The question is which biaxial strain in the (010) plane brings the strain normal to the plane of RhRu11 (Amm2) to -0.63 %, within 0.10 %. Calculations with GFN1-xTB in tblite answer it. Runs are possible only at -2.4, -1.2, +1.2 and +2.4 %.

Starting at +2.4 % yields -1.17 %.

The value so far is too low. It is known that a crystal that is stretched in a plane usually gets thinner across it. This points to +1.2 %. The run there gave -0.63 %.

This is within the tolerance. The search ends.